**Protocol: the biaxial strain in the (11-20) plane needed for a target mean nearest-neighbour distance of ZnHgSe2 (R3m)**

Using GPAW 26.7.0 with PBE, I determine at which biaxial strain in the (11-20) plane the mean nearest-neighbour distance of ZnHgSe2 (R3m) is 2.547 Å, to within 0.001 Å. My calculations are restricted to the settings 0, +0.8, +1.6 and +2.4 %, so I cannot evaluate any value in between.

I start at 0 %. The result is 2.540 Å. The result so far is too low. Since stretching a crystal usually moves its atoms apart, I move to +0.8 %, which gives 2.547 Å. With this the target is met, and I close the search after two runs.